For GaIn3SbAs3 (Pmm2), the biaxial strain in the (001) plane is to be found at which the density equals 5.48 g/cm³ within 0.01 g/cm³. To this end, a series of calculations is performed in VASP 6.6.1 with PBEsol. Runs were possible at -1, 0, +1 and +2 % only, and the discussion below is confined to these settings.

The first calculation, at 0 %, gives 5.57 g/cm³.

At +1 %, the calculation gives 5.52 g/cm³. This setting was selected because the preceding value was too high and because stretching a crystal usually lowers its density.

Linear estimation from the two latest runs suggests a setting of about +1.8 %. The nearest available choice, +2 %, is calculated next and yields 5.48 g/cm³.

As this value is within the tolerance of the target, the search is concluded, having required three runs in total.